## Which of the crystals that contain thorium has the wanted electronic permittivity

Target: an electronic permittivity of 4.2, within 0.1. Candidates: 8 crystals that contain thorium. Each is calculated in turn with r2SCAN, using the unnamed code. Earlier calculations give the band gap of each candidate:

| candidate | structure | band gap (eV) |
|---|---|---|
| ThPbI6 | P-31c | 2.740 |
| ThPbBr6 | P-31c | 3.612 |
| ThZrTiO6 | Cm | 3.691 |
| ThPbI2Br4 | Cc | 3.259 |
| ThTi2O6 | C2/m | 3.438 |
| ThZr2O6 | C2/m | 5.019 |
| ThPbI5Br | Cc | 2.829 |
| Th2Pb2IBr11 | P1 | 3.474 |

In earlier results for crystals that contain thorium, band gaps and electronic permittivities mostly move in opposite directions. A larger band gap thus suggests a lower electronic permittivity.

First candidate: ThPbI5Br, with 4.8. The result is above the target. A larger band gap is needed, so ThZrTiO6 (3.691 eV) comes next and gives 4.6. The value exceeds the target, so the choice moves to a larger band gap. ThZr2O6 (5.019 eV) gives 4.2. This is the crystal sought, and the search stops here after three runs.